## Finding the biaxial strain in the (001) plane that gives Al2CoAg (P4/mmm) a target volume per atom

This page tracks a search for the biaxial strain in the (001) plane that brings the volume per atom of Al2CoAg (P4/mmm) to 14.028 Å³ within 0.008 Å³, with each run done in UPET at the PET-OMat-S level. Because runs can only be done at -3, -2, -1 and 0 %, the question has to be settled at one of these settings.

Starting from −2 %, the result is 13.982 Å³.

Our current value is too low. Physics points the way here: stretching a crystal usually gives it more volume. Following that, we moved to −1 % and obtained 14.030 Å³.

The result is within the tolerance, which completes the search after two runs.